In this example, the pressure is sought at which the volume per atom of ZrTiN2O (Cm) reaches 11.3 Å³, within 0.1 Å³. The question is answered by calculations with CHGNet 0.3.0 in the chgnet package. It should be kept in mind that runs are possible at 0, 5, 10 and 20 GPa and at no other settings.

At 5 GPa, the first run gives 11.0 Å³. So far the result is too low. It is known that pressure lowers the volume per atom. Accordingly, 0 GPa is tried next, and 11.3 Å³ is obtained. The required accuracy has been reached, and the search is finished with two runs.